## A search of crystals of space group Pmmn for a prescribed maximum zone-centre phonon frequency without LO shift

This entry searches 15 crystals of space group Pmmn for a maximum zone-centre phonon frequency without LO shift of 671.1 cm⁻¹, allowing a deviation of 20.0 cm⁻¹. Each candidate is calculated separately with MACE-MPA-0 in MACE 0.3.16.

Earlier calculations provide the volume per atom for every candidate. These values are given in the following table.

| candidate | volume per atom (Å³) |
|---|---|
| Ti2SiC | 12.99 |
| NaMg | 28.00 |
| VPd4Si | 14.63 |
| NiPtGe | 14.20 |
| HfNbSi2 | 16.65 |
| Ge2SeS | 22.33 |
| Sn2SeS | 26.47 |
| CaZnO2 | 12.12 |
| Ag3Sn | 19.48 |
| HfNb3C4 | 11.59 |
| HfPd4Si | 15.82 |
| YAlN2 | 11.77 |
| RuB2 | 8.89 |
| FePd3 | 14.77 |
| HfNbO4 | 11.13 |

The selection is guided by a trend found earlier for crystals of space group Pmmn: those with a larger volume per atom tend to have a lower maximum zone-centre phonon frequency without LO shift.

1. The first candidate is FePd3, for which the maximum zone-centre phonon frequency without LO shift comes out as 210.1 cm⁻¹.
2. A smaller volume per atom is called for, as the last value was too low. For RuB2, with a volume per atom of 8.89 Å³, the calculation gives 687.9 cm⁻¹.

Since this result is within the tolerance, the crystal in question is the one looked for.